### Searching over the share of Bi replaced by As for a target lattice parameter b in Mg3Bi2 (C2/m)

The task is to find the share of Bi replaced by As at which Mg3Bi2 (C2/m) has a lattice parameter b of 4.285 Å, allowing a deviation of 0.007 Å. To do so, we perform calculations with PBEsol in GPAW 26.7.0. The available settings are limited to 0, 25, 50, 75 and 100 %, and the answer must be sought among these.

The first run, at 100 %, gives 4.265 Å.

With the first run at an end of the range and its result too low, the remaining candidates lie on one side. 75 % is run next and gives 4.282 Å. The value agrees with the target of 4.285 Å within the tolerance, which concludes the search after two runs.